Among 12 crystals of two elements, we search for one whose effective electron mass is 0.25 mₑ within 0.03 mₑ. The candidates are calculated one by one with r2SCAN, using the unnamed plane-wave code.

Earlier calculations provide the minimum direct gap of every candidate, as summarized in the following table.

<table>
<tr><th>candidate</th><th>minimum direct gap (eV)</th></tr>
<tr><td>ZrO2 (P4_2/nmc)</td><td>4.710</td></tr>
<tr><td>SrSe (rock salt)</td><td>3.249</td></tr>
<tr><td>Sn3N4 (P31c)</td><td>0.714</td></tr>
<tr><td>HfO2 (fluorite)</td><td>4.303</td></tr>
<tr><td>Ta2O5 (Pbam)</td><td>3.555</td></tr>
<tr><td>RbH (rock salt)</td><td>3.323</td></tr>
<tr><td>BaSe3 (Cmcm)</td><td>0.450</td></tr>
<tr><td>RbI (rock salt)</td><td>4.450</td></tr>
<tr><td>Si13Sn (R3)</td><td>1.629</td></tr>
<tr><td>SiO2 (P6_422)</td><td>6.489</td></tr>
<tr><td>Sn3N4 (I-43d)</td><td>0.539</td></tr>
<tr><td>Ta2O5 (Pmmn)</td><td>3.513</td></tr>
</table>

Earlier results suggest a useful rule for crystals of two elements: those with a larger minimum direct gap mostly have a larger effective electron mass. The search followed this rule.

1. First we calculate RbI and obtain 0.35 mₑ.
2. Since the value is too high, the next choice is Ta2O5 (Pbam), with a smaller minimum direct gap of 3.555 eV. Its result is 0.74 mₑ.
3. Here the result for Ta2O5 (Pbam) went against the trend in minimum direct gap, moving away from the target. We take this into account and continue. To bring the value down, we take BaSe3, which has a smaller minimum direct gap (0.450 eV). This gives 0.27 mₑ.

That matches the target of 0.25 mₑ, and the search stops after three runs.